To find a crystal among 14 crystals of space group C2/c with a formation energy of −2.722 eV/atom to within 0.100 eV/atom, sequential SevenNet-l3i5 calculations were carried out in SevenNet. Prior calculations supplied the mean nearest-neighbour distance for the candidates, which is tabulated as follows.

```
candidate  mean nearest-neighbour distance (Å)
In2CuSn2                                 2.785
Li2ZrO3                                  2.106
LiTaSiO5                                 1.761
NiP2                                     2.203
Fe4B3                                    1.961
Fe5B2                                    2.060
LuYSi2O7                                 1.749
NiSi                                     2.369
MgH2SO5                                  1.386
TiSiGe                                   2.584
PtP2                                     2.257
ScAuO3                                   2.040
Zr3HfO8                                  2.076
PdP2                                     2.270
```

Previous results on crystals of space group C2/c showed the mean nearest-neighbour distance and the formation energy mostly rising together, those with a larger mean nearest-neighbour distance having a higher formation energy. This guided the search.

First, −1.714 eV/atom was obtained for ScAuO3. This result was too high, so a crystal with a smaller mean nearest-neighbour distance was taken next: LiTaSiO5, with 1.761 Å, gave −2.754 eV/atom. The search among crystals ended here, as this candidate matched the target within the tolerance.